## Identification of a crystal with a given density among crystals of space group Pm that contain silicon

For 14 crystals of space group Pm that contain silicon, the density is not yet known. The crystal that reaches 5.6 g/cm³, within 0.3 g/cm³, is located by calculating the candidates successively with PBEsol in SIESTA 5.4.2. As a guide, the table below gives the mean atomic mass, which is known for every candidate:

| candidate | mean atomic mass (u) |
|---|---|
| HfTiV2Si4 | 55 |
| SiGe3Pb4 | 134 |
| HfTi2MoSi8 | 50 |
| PdPt3Si3Ge | 106 |
| Ti3Si3N8 | 24 |
| Hf2Si2GeSnN8 | 51 |
| HfTi2NbSi8 | 49 |
| ZrTi3Si3Ge | 49 |
| Ni2PdPtSi2Ge2 | 78 |
| NiPt3Si2Ge2 | 106 |
| HfV3Si4 | 55 |
| Si3Ge2SnN8 | 33 |
| CoNiPd2Si2Ge2 | 66 |
| Ti2V2Si3Ge | 44 |

Within crystals of space group Pm that contain silicon, earlier calculations show that a higher density mostly accompanies a higher mean atomic mass. Candidates are chosen with this in mind.

The search begins with NiPt3Si2Ge2. Its density is calculated to be 11.8 g/cm³. This is too high, so a crystal with a lower mean atomic mass is taken next: Ti3Si3N8, whose mean atomic mass is 24 u. It gives 3.4 g/cm³. Drawing a straight line through the last two points, one expects the target at a mean atomic mass of roughly 45 u. Ti2V2Si3Ge, with 44 u, lies nearest to this and yields 5.2 g/cm³. Being too low, this result points to a crystal with a higher mean atomic mass. The choice falls on HfTi2NbSi8 (49 u), which yields 5.6 g/cm³. Since this result is within the tolerance, the crystal in question is the one looked for.